We look for the strain along [0001] under uniaxial stress that gives Li2NbAsO6 (R3) a minimum direct gap of 4.834 eV, within 0.005 eV. Each run is an HSE06@PBE calculation in GPAW. A separate method, PBEsol, was used earlier to relax the crystal structures. Runs were possible at a fixed set of settings only. These were -1.5, 0, +1.5 and +3 %.

At 0 %, the calculation gives 4.865 eV. The result is above the target. We need a second point to learn the direction. At +3 %, we get 4.803 eV. A linear estimate puts the target at roughly +1.5 %. We try +1.5 %, the nearest setting, and get 4.832 eV. The target is reached at +1.5 %, where the result is 4.832 eV.